Finding the share of Cd replaced by Zn at which Cd5Se2S3 (Cm) has the desired volume per atom

The aim is to find the share of Cd replaced by Zn at which the volume per atom of Cd5Se2S3 (Cm) comes to 22.53 Å³, within 0.30 Å³. Calculations with PET-OMat-S in UPET 0.3.1 are used for this. Runs may be made at 0, 40, 60, 80 and 100 %. No other settings are possible.

At 60 %, the first calculation yields 23.80 Å³. This is too high. One run does not show which direction to take, so a second run is made at 100 %. It gives 21.51 Å³. Drawing a straight line through the last two results places the target at about 82 %. The run is made at 80 %, the nearest setting, and gives 22.62 Å³. This result, 22.62 Å³ at 80 %, meets the target of 22.53 Å³. The search ends after three runs.